The density of TaNbO5 (Pm) depends on the biaxial strain in the (001) plane. We seek the setting that gives 6.00 g/cm³, within 0.01 g/cm³, using calculations with PET-OMAD-S in UPET. Runs may be carried out at -1.2, 0, +1.2 and +2.4 %, and at no other settings.

A first calculation at +2.4 % gives a value of 5.90 g/cm³. As the value found so far is too low and stretching a crystal usually lowers its density, the search continues with +1.2 %. The result at this setting is 6.00 g/cm³. This lies within the tolerance of the target, and the search ends here after two runs.